Here are 10 crystals that contain selenium. We want one whose minimum direct gap comes to 2.3 eV, within 0.1 eV. Candidates are calculated one after another with HLE17 in VASP. These calculations start from structures relaxed with PBEsol.

The mean atomic mass of each candidate is known in advance, as the table shows:

| candidate | mean atomic mass (u) |
|---|---|
| Zn3CdSe2S2 (Cmm2) | 66.33 |
| AlCdSbSe (R3m) | 85.03 |
| AlHgSbSe (R3m) | 107.08 |
| Ge3TeSeS (Cm) | 76.09 |
| Sn3TeSeS (P3m1) | 99.13 |
| MgZn3Se2S2 (Cmm2) | 55.31 |
| Zn3PbSe2S2 (Cmm2) | 78.18 |
| ZnAlSbSe (R3m) | 73.27 |
| Pb3TeSeS (P3m1) | 143.37 |
| Zn3SnSe2S2 (Cmm2) | 67.11 |

Among crystals that contain selenium, a higher mean atomic mass usually goes with a smaller minimum direct gap. The search uses this as a guide. The first candidate is MgZn3Se2S2. Its minimum direct gap comes out at 2.9 eV. The result is too high. The next pick is ZnAlSbSe, with a higher mean atomic mass of 73.27 u. It returns 0.9 eV. The last two results define a straight line. It reaches the target at a mean atomic mass of roughly 60.70 u. Zn3CdSe2S2, at 66.33 u, is the nearest candidate left, and it gives 2.3 eV. The result falls within the tolerance. This is the crystal the search set out to find.